Finding the right pressure for a chosen volume per atom in Y2TaNbO8 (Immm)

At which pressure does the volume per atom of Y2TaNbO8 (Immm) reach 13.570 Å³, to within 0.060 Å³? Calculations with PET-OMat-S in UPET 0.3.1 can answer that. Runs are possible at 0, 5, 10 and 20 GPa, and at no other settings.

The search opens at 20 GPa, with a result of 12.328 Å³. It is well established that pressure lowers the volume per atom. Given that the current value is too low, 5 GPa is the natural next choice, and it yields 13.208 Å³.

Drawing a straight line through the last two results points to roughly -1.2 GPa. The closest setting on offer, 0 GPa, yields 13.592 Å³. Close enough: the search is complete.